# Finding a chosen maximum gap near the Fermi level among cadmium-doped crystals

The aim is to find, among 14 cadmium-doped crystals, a crystal whose maximum gap near the Fermi level is 1.457 eV, to within 0.100 eV. Candidates are calculated one after the other using r2SCAN+rVV10 in the unnamed code. For each candidate, the distance to the site's neighbours is known from earlier calculations:

| candidate | crystal structure | defect | mean distance to neighbours (Å) |
|---|---|---|---|
| AgInTe2 | I-42d | Cd-doped, cell of 32 atoms | 2.807 |
| ZnAg2SiO4 | Pc | Cd-doped, cell of 32 atoms | 2.155 |
| In2Si2O7 | Fd-3m | Cd-doped, cell of 44 atoms | 2.113 |
| CuBSe2 | I-42d | Cd-doped, cell of 40 atoms | 2.572 |
| ZnAl2O4 | spinel | Cd-doped, cell of 56 atoms | 2.170 |
| GeSb4Te6S | P-3m1 | Cd-doped, cell of 48 atoms | 3.038 |
| SnS2 | CdI2 type | Cd-doped, cell of 27 atoms | 2.639 |
| Cu2ZnSnSe4 | I-42m | Cd-doped, cell of 32 atoms | 2.619 |
| GaSb | zinc blende | Cd-doped, cell of 54 atoms | 2.732 |
| Cs3K2AgSb2 | R-3m | Cd-doped, cell of 32 atoms | 2.714 |
| Cs2YAgF6 | Fm-3m | Cd-doped, cell of 40 atoms | 2.451 |
| Zn2GaNO2 | Cmc2_1 | Cd-doped, cell of 36 atoms | 2.157 |
| GaCuTe2 | I-42d | Cd-doped, +1.6% biaxial strain in the (001) plane, cell of 32 atoms | 2.808 |
| Mg2ZnSe2S | Cmc2_1 | Cd-doped, cell of 48 atoms | 2.570 |

The choice here is guided by earlier results for cadmium-doped crystals, where a larger distance to the site's neighbours has mostly come with a smaller maximum gap near the Fermi level.

Starting with Cd-doped ZnAl2O4, the calculation gives 3.949 eV. That is too high, so the next candidate has a larger distance to the site's neighbours: Cd-doped GaCuTe2, with 2.808 Å. It gives 0.512 eV. A straight line through the last two results puts the target at a distance to the site's neighbours of about 2.633 Å. Of the candidates left, Cd-doped SnS2 comes nearest, at 2.639 Å, and gives 1.417 eV. That is close enough to 1.457 eV, which makes this the crystal the search was after.